Screening crystals of space group P-1 that contain oxygen for a target bulk modulus

This search covers 12 crystals of space group P-1 that contain oxygen. The target is a bulk modulus of 74.91 GPa, with a tolerance of 6.00 GPa, and I calculate the candidates singly with MACE-MPA-0 in MACE.

Here are the known values of the formation energy for the candidates, taken from earlier calculations.

```
candidate    formation energy (eV/atom)
KBaNaSnO4                       -1.8883
BaSrCu2O4                       -1.8002
ZrHf3O8                         -3.6804
CaCd3C4O12                      -1.7326
NaLiCu2O4                       -1.1586
TiSi2GeO8                       -2.5971
In2PO5                          -2.0158
ZrGe2SnO8                       -2.0964
HfTiSn2O8                       -2.5963
LaYH2O4                         -2.7729
Zr2SiSnO8                       -2.7848
ZnAl3GaCdO8                     -2.3157
```

To choose the next candidate, I relied on earlier results for crystals of space group P-1 that contain oxygen: in these, a higher formation energy mostly comes with a lower bulk modulus.

1. The first calculation, for ZnAl3GaCdO8, gives 182.57 GPa.
2. Since the result is too high, I moved to CaCd3C4O12, whose formation energy is higher at -1.7326 eV/atom. The result is 78.57 GPa.

With this result, I have found the crystal I was looking for, after two runs.